Among 13 crystals of space group R-3, the task is to identify a crystal whose formation energy equals −2.022 eV/atom within 0.100 eV/atom. Each candidate in turn is calculated with PBE in GPAW. The mean nearest-neighbour distance of each candidate, known from earlier calculations, is listed in the table below.

| candidate | mean nearest-neighbour distance (Å) |
|---|---|
| MgHfO3 | 2.06 |
| NbAg2BiO6 | 2.08 |
| SiSn3O8 | 1.92 |
| AlGaS3 | 2.40 |
| Hf3SiO8 | 1.92 |
| W3MoO12 | 1.91 |
| FeCo3Te8 | 2.58 |
| Ni5CuSe6 | 2.49 |
| CaSnBi2O6 | 2.17 |
| TiFeO3 | 1.94 |
| CoCu5Sn6 | 2.57 |
| BaSnF6 | 2.07 |
| ScGaF6 | 1.95 |

Earlier results for crystals of space group R-3 indicate that a larger mean nearest-neighbour distance mostly goes together with a higher formation energy. The choice of candidates was based on this. The first calculation is made for AlGaS3 and gives −0.778 eV/atom. With the result too high, CaSnBi2O6 is chosen next for its smaller mean nearest-neighbour distance of 2.17 Å. It gives −1.690 eV/atom. A straight line through the last two results puts the target at a mean nearest-neighbour distance of about 2.09 Å. Of the remaining candidates, NbAg2BiO6 comes nearest, with 2.08 Å, and it gives −1.159 eV/atom. For NbAg2BiO6, the value moved away from the target rather than towards it. The mean nearest-neighbour distance therefore does not determine the outcome on its own, and the search goes on. With the result too high, W3MoO12 is chosen next for its smaller mean nearest-neighbour distance of 1.91 Å. It gives −2.051 eV/atom. This crystal is therefore the one that was sought, found after four runs.